## Finding the biaxial strain in the (001) plane that gives Cs4SnS4 (P-43m) a set band gap

Using PBEsol in SIESTA 5.4.2, we searched for the biaxial strain in the (001) plane giving a band gap of 2.10 eV for Cs4SnS4 (P-43m), to within 0.01 eV. Runs were possible only at 0, +1.2, +2.4 and +3.6 %.

The search began at 0 %, with a result of 2.18 eV. With the first run at one end of the range and its value too high, the remaining settings all lay on one side. We ran +1.2 % next and obtained 2.14 eV. Following a straight line through the previous two runs to about +2.4 %, we ran at the nearest setting, +2.4 %, and obtained 2.10 eV. That result lay close enough to the target of 2.10 eV, so no further runs were made.